Calculations with PW91 in FLEUR determine the biaxial strain in the (0001) plane at which the band gap of LaYO3 (P3m1) comes to 4.022 eV, within 0.010 eV. Before these calculations, all structures had been relaxed with PBE. The available settings are limited to -1.2, 0, +1.2 and +2.4 %.

The run at +2.4 % comes first and gives 3.895 eV. An end-of-range setting was used first. Its value was too low, and only one direction was left open. The next run, at 0 %, gave 4.029 eV.

This lies within the tolerance of the target, so the search ends. The runs, interpolated, put exactly 4.022 eV at about +0.13 %.